The target is a mean nearest-neighbour distance of 1.822 Å, within 0.040 Å, among 14 crystals that contain tin. Calculations with WC in SIESTA were done for one candidate at a time.

The mean atomic mass of each candidate is already known and is listed in the table below.

```
candidate   structure  mean atomic mass (u)
SiSn           P6_3mc                 73.40
Ge5Sn2S7         C2/m                 58.93
LiHgSnSb2       P-4m2                113.95
GeSnC2          P-4m2                 53.84
HfSn        CsCl type                148.60
Si2GeSnO8        Cmm2                 31.29
SnPb3Te4        Pm-3m                156.34
Zr2SnPb3O9         Pm                 71.12
CoCuAgSn        F-43m                 87.26
Hf2GeSnO8        Cmm2                 56.36
Ni3Sn2Bi2        C2/m                118.78
Ba2SnPbO6      P4/mmm                 69.66
Zn2SiSnBi4        I-4                139.18
In2Pd9Sn        P-3m1                108.84
```

Among crystals that contain tin, previous results show that the mean nearest-neighbour distance is mostly larger where the mean atomic mass is higher, so the choice was guided by the mean atomic mass.

For the first candidate, Zn2SiSnBi4, the mean nearest-neighbour distance is 2.745 Å. Since the result is too high, I moved to GeSnC2, whose mean atomic mass is lower at 53.84 u, and this gives 2.063 Å. As this is too high, a crystal with a lower mean atomic mass was needed, and Si2GeSnO8, at 31.29 u, gives 1.828 Å. The result is within the tolerance of the target, which means this is the crystal being looked for. The search took three runs.